**A crystal with the wanted density among crystals that contain copper**

Which of these 10 crystals that contain copper has a density of 9.737 g/cm³, within 0.200 g/cm³? The density is calculated with PBE in VASP, one candidate at a time.

The mean atomic mass is already known for every candidate and is listed below.

| candidate | structure | mean atomic mass (u) |
|---|---|---|
| CuMo2 | P6/mmm | 85.15 |
| LiMgZn3Cu4Si3 | P1 | 47.15 |
| Ni2Cu | P6_3/mmc | 60.31 |
| Mn3Cu | P-6m2 | 57.09 |
| NiCu2 | P6_3/mmc | 61.93 |
| Al3Cu | Cmmm | 36.12 |
| CuGe | CsCl type | 68.09 |
| CuMo3 | Fm-3m | 87.85 |
| CuO | Pmma | 39.77 |
| Ta5Cu | P-6m2 | 161.38 |

For crystals that contain copper, earlier results point to a rule: a higher mean atomic mass usually means a higher density. That guides the choice of candidates. Starting with CuMo2, we get 9.407 g/cm³. That is too low, so next comes a crystal with a higher mean atomic mass: CuMo3, at 87.85 u. It gives 9.712 g/cm³. So this is the crystal we were looking for.